**Screening crystals of space group P6_3mc for a given volume per atom**

Which of 15 crystals of space group P6_3mc has a volume per atom of 16.5 Å³, within 0.7 Å³? We calculate the volume per atom for one candidate at a time with PBEsol in VASP 6.6.1. Below we list the mean atomic mass, which is already available for all candidates.

```
candidate  mean atomic mass (u)
NaHgP                     84.85
Ru7B3                     73.99
HgO                      108.29
VRuCN                     44.51
LiMgSb                    51.00
Mg2Ti3O8                  24.63
ScTaInC                   88.18
TiAlWC                    67.67
TiSn                      83.29
HgS                      116.33
SiGe6O8                   39.46
Al2GaN3                   27.62
Al4As3P                   45.46
HgTe                     164.09
HgSe                     139.78
```

Earlier results for crystals of space group P6_3mc show that those with a higher mean atomic mass mostly have a larger volume per atom, which helps guide the choice here.

1. We begin with NaHgP, whose volume per atom comes out as 25.3 Å³.
2. The last result is too high, which points to a crystal with a lower mean atomic mass. For SiGe6O8, with 39.46 u, we get 15.9 Å³.

It therefore matches the target of 16.5 Å³, and the search is complete.